Which of 11 crystals of space group R3m has a maximum zone-centre phonon frequency without LO shift of 999.7 cm⁻¹, within 30.0 cm⁻¹? To find out, we calculate the maximum zone-centre phonon frequency without LO shift of one candidate after another with PET-OMat-S in UPET 0.3.1.

The table below gives the mean nearest-neighbour distance of the candidates, as obtained in earlier calculations.

| candidate | mean nearest-neighbour distance (Å) |
|---|---|
| CoNiPdWSi8 | 2.37 |
| Ta3Mn3Al2 | 2.58 |
| ZnHg3Se3S | 2.52 |
| CdGeTeS | 2.72 |
| Zr3HfC3N | 2.31 |
| CaAl4As4Se | 2.51 |
| SnC4 | 1.80 |
| Cu4Ag3Pt | 2.63 |
| Ta4W3 | 2.78 |
| ScIn3B3 | 2.04 |
| Si2Ge2Sn | 2.47 |

Among crystals of space group R3m, a larger mean nearest-neighbour distance has mostly gone together with a lower maximum zone-centre phonon frequency without LO shift in earlier results. The search uses this as a guide.

We start with CaAl4As4Se, which gives 383.7 cm⁻¹. This is too low, so a crystal with a smaller mean nearest-neighbour distance is next: ScIn3B3, whose mean nearest-neighbour distance is 2.04 Å. It gives 995.8 cm⁻¹. This is the crystal that was looked for, so the search ends here.